### Finding the strain along [11-20] under uniaxial stress that gives K4ZnAsP (R3m) a chosen volume per atom

The aim here is a volume per atom of 35.13 Å³ for K4ZnAsP (R3m), to within 0.06 Å³, by adjusting the strain along [11-20] under uniaxial stress. Each trial is a calculation with r2SCAN in VASP. Only the following settings can be computed: -1.5, 0, +1.5 and +3 %.

A first calculation at +3 % yields 35.92 Å³. It is known that stretching a crystal usually gives it more volume. Because the result obtained so far is too high, the next run uses 0 %, and it yields 35.27 Å³.

That was a move in the right direction, though it fell short. Going further, to -1.5 %, gives 34.98 Å³. No available setting hits the target. The neighbouring settings -1.5 % and 0 % bracket 35.13 Å³, yet both results miss it by more than the tolerance allows. The nearest is 0 %, which gives 35.27 Å³, and a linear estimate between them places the target at roughly -0.7 %.